One candidate at a time, PBE+D3(BJ) calculations in the unnamed plane-wave code are used to find which of 15 crystals of three elements reaches a volume per atom of 18.9 Å³, to within 0.6 Å³. The candidates are listed with their known mean atomic masses:

```
candidate	structure	mean atomic mass (u)
HfPt2S6	C2/m	84.56
ZrHf2S6	P-3m1	71.17
VSbSe4	P-6m2	81.43
WMoS4	C2/m	68.01
HfSn3S8	P-4m2	65.92
NbSnS4	P-3m1	56.64
Bi2TeSe	P3m1	156.13
ScNbS4	I-4	44.35
ZnCu3O4	I4mm	40.00
V2Se3S	P3m1	61.81
CaHBr	P4/nmm	40.33
InCuI4	R-3m	114.33
Ga4Se3S	P3m1	68.48
PtSnS4	P-3m1	73.67
InBiSe3	R3m	112.14
```

Among crystals of three elements, earlier results indicate that a higher mean atomic mass mostly goes with a larger volume per atom. The choice of candidates was guided by this. First run, InBiSe3: volume per atom 26.6 Å³. Since the result is too high, HfSn3S8 follows, its mean atomic mass being lower at 65.92 u. It gives 22.1 Å³. The value exceeds the target. A lower mean atomic mass is chosen, that of CaHBr (40.33 u), giving 19.0 Å³. With this result the search ends, since this crystal is the one being looked for.